Screening crystals of space group Cm by minimum direct gap

Among 10 crystals of space group Cm, find one with a minimum direct gap of 0.49 eV to within 0.05 eV. Each candidate needs its own r2SCAN+D3(BJ) calculation in GPAW. The mean atomic mass of each candidate is known in advance. Here it is.

```
candidate     mean atomic mass (u)
PtSn2Se5S                     95.5
Bi3SbTeSe3S2                 117.7
AlGa3As2P2                    56.0
WMoSe3S                       91.5
BiSb5Te9                     131.1
Zr2TiSe5S                     73.0
InSb3Te6                     124.6
In6Te2Se3S                   101.1
W3Se2S4                       93.1
AlGa3P4                       45.0
```

Among crystals of space group Cm, a higher mean atomic mass mostly goes with a smaller minimum direct gap. We use this to choose the next candidate.

Start with In6Te2Se3S. The calculated minimum direct gap is 0.83 eV. This is above the target. Next comes Bi3SbTeSe3S2, whose mean atomic mass is higher: 117.7 u. It gives 0.52 eV. The search ends here. This crystal is the one.